### Tuning the lattice parameter b of ScInN2 (P2/m) by share of Sc replaced by Al

The share of Sc replaced by Al giving ScInN2 (P2/m) a lattice parameter b of 3.084 Å (within 0.008 Å) is sought. Each run uses PBEsol in VASP. Runs are available only at 0, 33.3, 66.7 and 100 %.

At 33.3 %: 3.188 Å. Above target, direction unknown from one point. Second run at 100 % gives 3.080 Å.

The result is close enough to 3.084 Å. Search ends. Interpolation between the bracketing runs gives about 97.5 % for 3.084 Å.